## Search among films with (11-20) faces that contain selenium for a prescribed band gap

r2SCAN calculations in VASP 6.6.1 are used to identify, among 11 films with (11-20) faces that contain selenium, a crystal whose band gap equals 2.269 eV within 0.100 eV. One candidate is calculated at a time. Values of the mean nearest-neighbour distance from earlier calculations are given below for all candidates.

```json
[
  {"candidate": "ZnHgSe2(11-20)", "crystal structure": "P3m1", "film": "4.1 Å", "mean nearest-neighbour distance (Å)": 2.4294},
  {"candidate": "SnPb4Se3S2(11-20)", "crystal structure": "R-3m", "film": "6.4 Å", "mean nearest-neighbour distance (Å)": 2.7417},
  {"candidate": "ZrHfSe4(11-20)", "crystal structure": "R-3m", "film": "4.9 Å", "mean nearest-neighbour distance (Å)": 2.6171},
  {"candidate": "Zn3SeS2(11-20)", "crystal structure": "P3m1", "film": "7.7 Å", "mean nearest-neighbour distance (Å)": 2.2972},
  {"candidate": "MgCd2Te2Se(11-20)", "crystal structure": "P3m1", "film": "8.9 Å", "mean nearest-neighbour distance (Å)": 2.6741},
  {"candidate": "Sn2TeSe(11-20)", "crystal structure": "R-3m", "film": "6.5 Å", "mean nearest-neighbour distance (Å)": 2.9454},
  {"candidate": "Be4CdSe2S3(11-20)", "crystal structure": "R3m", "film": "3.6 Å", "mean nearest-neighbour distance (Å)": 2.0772},
  {"candidate": "In2TeSe(11-20)", "crystal structure": "R-3m", "film": "4.2 Å", "mean nearest-neighbour distance (Å)": 2.7943},
  {"candidate": "ZnAlAsSe(11-20)", "crystal structure": "R3m", "film": "4.0 Å", "mean nearest-neighbour distance (Å)": 2.3782},
  {"candidate": "MgHgTeSe(11-20)", "crystal structure": "R3m", "film": "4.4 Å", "mean nearest-neighbour distance (Å)": 2.5949},
  {"candidate": "Cd4Te2SeS(11-20)", "crystal structure": "R3m", "film": "8.8 Å", "mean nearest-neighbour distance (Å)": 2.6406}
]
```

The choice of candidates is guided by earlier results for films with (11-20) faces that contain selenium, in which those with a larger mean nearest-neighbour distance mostly show a smaller band gap. ZnAlAsSe(11-20) is calculated first and gives 2.903 eV. As the result is too high, ZnHgSe2(11-20) is calculated next, its mean nearest-neighbour distance of 2.4294 Å being larger. It yields 2.317 eV. With this value, the target of 2.269 eV is reached, and this crystal was taken as the answer after two runs.